**Step by step: setting the lattice parameter a of YSc2N3 (Immm) with the pressure**

At which pressure does the lattice parameter a of YSc2N3 (Immm) reach 3.266 Å? We allow a tolerance of 0.002 Å and find the answer with r2SCAN calculations in VASP. We cannot choose any setting we like here. The only ones we can run are 0, 2, 4, 6 and 8 GPa.

Our first calculation is at 0 GPa, and the result is 3.277 Å. The value so far is too high. We know that pressure usually shortens the lattice parameters, so the next setting should lie on the side this points to. We try 4 GPa, which gives 3.255 Å. A linear estimate from the last two runs puts the target at about 2.0 GPa. The nearest setting we can use is 2 GPa, which gives 3.266 Å. We have reached 3.266 Å within the tolerance, and the search ends here.

It helps to see all the runs side by side, so they are summarized below in the order in which they were done.

```
pressure (GPa)  a (Å)
0               3.277
4               3.255
2               3.266
```